Problem: at which biaxial strain in the (010) plane does the density of NbW3Te4S4 (Pm) reach 7.891 g/cm³, within 0.030 g/cm³? I answer this with r2SCAN+D3(BJ) calculations in the unnamed code. The settings available to me are -2.4, -1.2, 0, +1.2 and +2.4 %, and nothing in between.

Starting at +2.4 %, I get 7.626 g/cm³.

So far the value is too low. From physics, stretching a crystal usually lowers its density. I therefore continue with +1.2 %, and the result is 7.766 g/cm³.

A linear estimate from the last two runs puts the target at about +0.1 %. I use the nearest setting, 0 %, and obtain 7.880 g/cm³.

This is within the tolerance, so the search ends here after three runs.